Mean nearest-neighbour distance of Ti2NbVN4 (C2/m) as a function of biaxial strain in the (100) plane

Calculations with PBEsol in Quantum ESPRESSO 7.5 were used to find the biaxial strain in the (100) plane giving Ti2NbVN4 (C2/m) a mean nearest-neighbour distance of 2.0714 Å, within 0.0006 Å. Only the settings -0.8, 0, +0.8 and +1.6 % were available for the runs.

The run at 0 % came first and gave 2.0636 Å. So far the value had been too low. It is known that stretching a crystal usually moves its atoms apart. On that basis +1.6 % was chosen next, and it gave 2.0712 Å. Target met: 2.0712 Å at +1.6 %, after two runs.